Finding the strain along [1-100] under uniaxial stress at which GaN (wurtzite) reaches a given density

In this exercise we look for the strain along [1-100] under uniaxial stress at which GaN (wurtzite) has a density of 5.993 g/cm³, within 0.009 g/cm³. The calculations are done with revPBE+D3(BJ) in CP2K 2026.2. Only the settings -3, -1.5, 0 and +1.5 % are open to calculation, so the search proceeds over this list alone.

A first calculation at 0 % yields 6.011 g/cm³.

So far the value is too high. Since stretching a crystal usually lowers its density, the next setting should lie on the side that corrects this, and we therefore try +1.5 %, which gives 5.965 g/cm³.

Both neighbouring settings, 0 % and +1.5 %, miss the target of 5.993 g/cm³, one from each side, and neither comes within the tolerance. We therefore take the closer, 0 %, with 6.011 g/cm³. A linear estimate between the two results suggests that the target would be met at about +0.6 %, a setting not among those available.